### Search over pressure for a given density in ZrHf2TiO8 (P-4m2)

At which pressure does the density of ZrHf2TiO8 (P-4m2) reach 8.04 g/cm³, within 0.03 g/cm³? This is answered with PBE calculations in VASP 6.6.1. The accessible settings are limited to 0, 1.5, 3 and 6 GPa, and no intermediate values can be run.

The first run, at 3 GPa, gives 7.96 g/cm³. So far the result is too low, and pressure raises the density. This points to 6 GPa as the next setting, which yields 8.09 g/cm³. None of the available settings gives a result within the tolerance. The target of 8.04 g/cm³ falls between the results of the neighbouring settings 3 GPa and 6 GPa. 6 GPa is the closer of the two, with 8.09 g/cm³, and a straight line between both results meets the target at about 4.8 GPa.